Our question: which of 12 crystals of three elements has a formation energy of -2.1432 eV/atom, within 0.1000 eV/atom? We calculate the formation energy for one candidate at a time, with PBE in CP2K.

Each candidate's volume per atom is known from earlier calculations. The table lists them.

```
candidate         structure  volume per atom (Å³)
CdCuF3                 P2/m                17.678
Ge2SnPb                 R3m                31.892
GaIn5N6                  Cm                15.527
ZrGeO4               P2_1/m                12.072
GeSnSe4                 I-4                32.093
LiTaO3                  R-3                11.427
GeSnO3     cubic perovskite                13.445
NaWO3      cubic perovskite                11.806
NaBiS2                 R-3m                24.526
NaInO                P4/mmm                17.798
HfTi3O8                Immm                11.157
HfWO4                 I-4m2                12.586
```

We can use a trend seen in crystals of three elements. Those with a larger volume per atom mostly have a higher formation energy.

We begin with HfTi3O8. Its calculated formation energy is -3.1445 eV/atom. To bring the value up, the next candidate has a larger volume per atom: NaInO (17.798 Å³). The result is -0.9054 eV/atom. Draw a straight line through the last two results. It puts the target at a volume per atom of about 14.127 Å³. Of the candidates left, GeSnO3 comes nearest, at 13.445 Å³. It gives -0.8513 eV/atom. The result for GeSnO3 moved away from the target. This goes against the rule of thumb. So the volume per atom is not all that counts. We carry on. Since the value exceeds the target, the next candidate should have a smaller volume per atom. This is NaWO3, at 11.806 Å³, which yields -2.1845 eV/atom. So this is the crystal that matches the target of -2.1432 eV/atom. The search ends.